For In4AsN3 (Cm), the aim is to find the share of In replaced by Ga at which the formation energy comes to 0.012 eV/atom within 0.010 eV/atom. Calculations with PET-OMAD-S, carried out in UPET 0.3.1, settle the matter. At our disposal are runs at the settings 0, 25, 50, 75 and 100 % and at no others, and it is within this set that the answer has to be found.

Starting at 25 %, one obtains 0.051 eV/atom.

The value is above the target, and a single run leaves open which way to go. A further run is therefore made at 50 %, with the result 0.017 eV/atom.

This meets the target 0.012 eV/atom within the tolerance, which concludes the search after two runs.